Using PBEsol in CP2K 2026.2, I calculated the net spin moment per atom for one candidate at a time, to find which of 10 crystals that contain iron reaches 1.70 μB within 0.06 μB.

Earlier calculations provide the mean nearest-neighbour distance for all of the candidates, which I list here.

| candidate | structure | mean nearest-neighbour distance (Å) |
|---|---|---|
| FePd | P4/mmm | 2.6544 |
| FeNiB2 | Amm2 | 1.9491 |
| GaFe3C | Pm-3m | 2.0183 |
| FePd | R-3m | 2.6497 |
| Fe2PBr | R3m | 2.1910 |
| FeCo | CsCl type | 2.4308 |
| Ba4TiTa2FeO12 | I4/mmm | 2.1360 |
| FePd | CsCl type | 2.6089 |
| FeNi | R-3m | 2.4854 |
| Ba2FePbO6 | Fm-3m | 2.1398 |

In earlier results for crystals that contain iron, the mean nearest-neighbour distances and net spin moments per atom mostly rise together, a larger mean nearest-neighbour distance going with a larger net spin moment per atom. I used this when choosing among the candidates. Starting with FePd (R-3m), I obtained a net spin moment per atom of 1.61 μB. Since this falls short of the target, I turned to a crystal with a larger mean nearest-neighbour distance, namely FePd (P4/mmm) (2.6544 Å), and obtained 1.66 μB. This crystal is therefore the one sought, found after two runs.